I search for the biaxial strain in the (0001) plane at which the strain normal to the plane of BN (P6_3/mmc) comes to 0.070 %, accepting a deviation of 0.020 %. Each run is an rVV10 calculation in VASP. I can only carry out calculations at -1, -0.5, +0.5 and +1 % and at no other setting.

The first run, at −0.5 %, gives −0.086 %. The result falls short of the target. I do not yet know the direction, so I try −1 % next, giving −0.170 %. A straight line through the last two runs reaches the target at about +0.43 %. The nearest available setting is +0.5 %, which gives 0.077 %. At +0.5 % I obtain 0.077 %, which is close enough to 0.070 %. The search took three runs.